We sought the share of Sn replaced by Ge at which the lattice parameter a of MgSn3O4 (single layer) reaches 5.3656 Å within 0.0200 Å, using r2SCAN calculations in VASP. Calculations are available only at the following settings: 0, 33.3, 66.7 and 100 %.

The search started at 100 % with a result of 5.1614 Å. The first run used the extreme setting and returned a value that was too low. This left settings on a single side of it, of which 66.7 % was tried next. The result was 5.2258 Å.

The previous change moved the value toward the target without reaching it. Proceeding further, to 0 %, yields 5.4003 Å. Since the target falls between the values obtained at 0 % and 66.7 %, we chose 33.3 %, which lies between them. This yields 5.3061 Å. Although the target of 5.3656 Å is bracketed by the results at the adjacent settings 0 % and 33.3 %, neither result lies within the tolerance. Of the two, 0 % comes closest, giving 5.4003 Å. Interpolating linearly between them places the target near 12 %.